Looking through crystals of space group C2/m that contain oxygen for a target value of effective hole mass

Target: an effective hole mass of 3.1 mₑ, within 0.1 mₑ, for one of 12 crystals of space group C2/m that contain oxygen. Calculations are done one at a time with r2SCAN in the unnamed plane-wave code. Each candidate already has a calculated minimum direct gap. These are:

\begin{tabular}{lr}
\hline
candidate & minimum direct gap (eV) \\
\hline
K2WO4 & 5.436 \\
Ce3TiO8 & 2.041 \\
Ba2Sn3O8 & 3.375 \\
HfTi3O8 & 2.336 \\
Mg2Nb2O7 & 4.042 \\
HfCd2SnO6 & 2.459 \\
InCu7O4 & 0.695 \\
Li3Ag5O4 & 1.113 \\
Mg2CdHg3O6 & 2.045 \\
Ti3GeO8 & 1.855 \\
GeSn3O8 & 1.762 \\
Sr2Sb2S3O2 & 1.437 \\
\hline
\end{tabular}

Choice of candidate uses a trend from earlier results: among crystals of space group C2/m that contain oxygen, those with a larger minimum direct gap mostly have a larger effective hole mass.

1. First candidate: HfTi3O8, with an effective hole mass of 2.5 mₑ.
2. The result is below target. Next comes Ba2Sn3O8, whose minimum direct gap is larger at 3.375 eV, and it gives 2.2 mₑ.
3. For Ba2Sn3O8 the value went the wrong way. The minimum direct gap alone does not decide the outcome. To bring the value up, K2WO4 is chosen (minimum direct gap 5.436 eV, larger). Result: 3.1 mₑ.

That matches. Search done after three runs.